This search looks for the share of Ga replaced by Al at which the band gap of GaN (wurtzite) equals 3.993 eV within 0.100 eV. Each run is a PBE calculation in Quantum ESPRESSO 7.5. The available settings are 0, 33.3, 50, 83.3 and 100 %. I cannot run the calculation at any other value.

Starting at 33.3 %, I get 2.519 eV. That is too low, and one run does not tell me which way to go, so I make a second run at 83.3 %. It gives 3.624 eV. A straight line through the last two runs reaches the target at about 100 %. The nearest available setting is 100 %, which gives 4.054 eV. With that, the target is met and no further runs are needed.